Tuning the mean nearest-neighbour distance of RbBSe3 (P2_1/c) through the share of Se replaced by S

The question was at which share of Se replaced by S the mean nearest-neighbour distance of RbBSe3 (P2_1/c) reached 2.302 Å, within 0.010 Å. We answered it with PBEsol calculations in GPAW 26.7.0. Runs were possible only at 0, 25, 58.3, 83.3 and 100 %.

The search began at 25 %, which gave 2.281 Å. The result fell short. We needed a second point, so we ran at 58.3 %. The value was 2.246 Å. We drew a straight line through the last two results. It hit the target near 5 %. We ran the closest setting, 0 %, and got 2.335 Å. Results for the neighbouring settings 0 % and 25 % bracketed the target of 2.302 Å. Neither was close enough. The best was 25 %, with 2.281 Å. A straight line between the two results hit the target at about 15 %. No setting was found.